This section describes a search among 13 sulfur-doped crystals for a substitution energy of 1.9 eV, within a tolerance of 0.2 eV. Each candidate was calculated in turn with r2SCAN as implemented in the unnamed plane-wave code.

The following table lists the change in volume per atom of each candidate, taken from earlier calculations.

| candidate | crystal structure | defect | change in volume (%) |
|---|---|---|---|
| Ti8C5 | R-3m | S-doped, cell of 26 atoms | 2.6 |
| BaWO4 | I4_1/a | S-doped, cell of 24 atoms | 4.7 |
| Mg2ZnCdSe4 | I-42m | S-doped, cell of 32 atoms | -0.9 |
| Cd2Si2As3P | C2 | S-doped, cell of 32 atoms | 0.8 |
| ZnSnAs2 | I-42d | S-doped, cell of 32 atoms | 0.3 |
| Ti4TaAl2C3 | R3m | S-doped, cell of 40 atoms | 1.4 |
| Ba2MgP2 | Ibam | S-doped, cell of 30 atoms | -0.8 |
| ZnAl2O4 | spinel | S-doped, cell of 28 atoms | 4.7 |
| Th3B2C3 | P2/m | S-doped, cell of 32 atoms | 0.3 |
| Hf3NbC4 | R-3m | S-doped, cell of 32 atoms | 2.4 |
| CdO | rock salt | S-doped, cell of 32 atoms | 3.3 |
| Ag3BiTe4 | C2/m | S-doped, cell of 24 atoms | -2.5 |
| YGaO3 | P6_3cm | S-doped, cell of 30 atoms | 4.5 |

For sulfur-doped crystals, earlier results indicate that the substitution energy is mostly higher where the change in volume per atom is larger. The choice of candidates follows this trend.

A first calculation for S-doped Ba2MgP2 gives -1.0 eV. The value lies below the target. A crystal with a larger change in volume per atom is therefore next: S-doped Ti8C5, whose change in volume per atom is 2.6 %. It gives 0.1 eV. The result falls short of the target, which points to a crystal with a larger change in volume per atom. For S-doped ZnAl2O4, with 4.7 %, the value is 4.9 eV. From the last two results, a straight line suggests a change in volume per atom of about 3.4 %. The nearest candidate still available is S-doped CdO, with 3.3 %, and its result is 1.9 eV. That matches the target of 1.9 eV, so this is the crystal sought, found after four runs.